At which strain along [010] under uniaxial stress does the volume per atom of ZnCd3SeS3 (Pm) come to 24.21 Å³, within 0.01 Å³? I tried to answer this with PBEsol calculations in VASP. The settings available to me were limited to 0, +0.75, +1.5 and +2.25 %.

I started at 0 % and got 24.15 Å³. So far the value was too low. It is well established that stretching a crystal usually gives it more volume, so the next setting to try was +1.5 %, and it gave 24.26 Å³.

A straight line through the last two runs reaches the target at about +0.82 %. The nearest setting available is +0.75 %, and it gives 24.21 Å³. This falls within the tolerance, and I stopped there.